The density of PtS (P4_2/mmc) and the pressure that delivers it

Our target is a density of 12.19 g/cm³ for PtS (P4_2/mmc), within 0.10 g/cm³, and the setting to vary is the pressure. Each run is a PBEsol calculation in the unnamed code. The choice is limited, as the calculations can be carried out only at -2, -1, 0, 0.9, 2.1, 4.5, 9, 15, 22.5 and 30 GPa.

Starting at 0 GPa, we obtain 10.30 g/cm³.
At this point the value is too low. It is well established that pressure raises the density, so 2.1 GPa is the sensible next step. It gives 10.45 g/cm³.
If the last two results are joined by a straight line, the target lies at about 26.46 GPa. The nearest setting available, 30 GPa, gives 12.16 g/cm³.
The search is over: the run at 30 GPa gives 12.16 g/cm³, which meets the target of 12.19 g/cm³. It took three runs.